## Strain along [1-100] under uniaxial stress needed to reach a target uniaxial stress in ZnCuO2 (P3m1)

Using vdW-DF-cx in SIESTA 5.4.2, we determine at which strain along [1-100] under uniaxial stress the uniaxial stress of ZnCuO2 (P3m1) comes to 0.738 GPa, within 0.200 GPa. The data set covers the settings -2, -1, +1 and +2 % and no others.

A first calculation at -2 % yields -1.451 GPa. The value so far is too low. Since more stretching needs more tensile stress, the next setting to try is -1 %, which gives -0.632 GPa. Drawing a straight line through the last two points gives about +0.7 % for the target. The nearest setting we can use is +1 %. It gives 0.670 GPa. The value is within the tolerance, which completes the search after three runs.